This record follows a search through 13 crystals that contain sulfur for a band gap of 2.83 eV, within 0.10 eV. Each candidate is calculated in turn with r2SCAN, using VASP. For each candidate, the formation energy from earlier calculations is as follows.

```
candidate           formation energy (eV/atom)
Mg5HgTe3S3 (P3m1)                       −1.057
WS3 (ReO3 type)                         −0.027
CsLi3S2 (P-3m1)                         −1.180
AgHgAsS3 (Cc)                           −0.196
Zn2Hg2SeS3 (R3m)                        −0.527
GeAs2Te2S2 (Imm2)                        0.053
Pb2SeS (C2/m)                           −0.674
NaPt2S3 (R-3m)                          −0.740
GaCuS2 (I-42d)                          −0.721
Cs2LiVS4 (Fddd)                         −1.434
Li8SeS3O16 (P1)                         −1.977
Cs2Y2Hg2Se3S3 (Cm)                      −1.483
Zr3Si4SnS2O14 (Pm)                      −2.787
```

For crystals that contain sulfur, earlier results suggest that a higher formation energy usually comes with a smaller band gap, and the search follows this.

For the first candidate, Pb2SeS, the band gap comes out as 0.69 eV.

Too low. Moving to a lower formation energy, the search takes Li8SeS3O16, at −1.977 eV/atom, which returns 5.58 eV.

A linear estimate from the last two results points to a formation energy of about −1.244 eV/atom. The closest candidate left is CsLi3S2, at −1.180 eV/atom. It gives 3.08 eV.

A straight line through the two latest results meets the target at a formation energy of about −1.100 eV/atom, so the next candidate is Mg5HgTe3S3, at −1.057 eV/atom. It yields 0.73 eV.

No candidate was found. Going by the results collected and the rule used to choose candidates, a crystal that meets the target would have a formation energy between −1.180 eV/atom and −1.057 eV/atom. None of the candidates still untried falls there. The best result, 3.08 eV, belongs to CsLi3S2.